Finding the share of Sr replaced by Ca that gives Sr2HgSn (I4/mmm) a set volume per atom

The question is which share of Sr replaced by Ca brings the volume per atom of Sr2HgSn (I4/mmm) to 33.5 Å³, within 0.3 Å³. Each run uses BLYP in SIESTA. Runs can be made at 0, 25, 50, 75 and 100 % and at no other settings.

Run one: 50 %, with 32.5 Å³. This is below the target. To find the direction, a second run follows at 100 %, giving 29.7 Å³. A straight line through the last two runs reaches the target at about 32 %. The nearest available setting, 25 %, gives 33.7 Å³. That is close enough to 33.5 Å³, within tolerance, so no further run is made.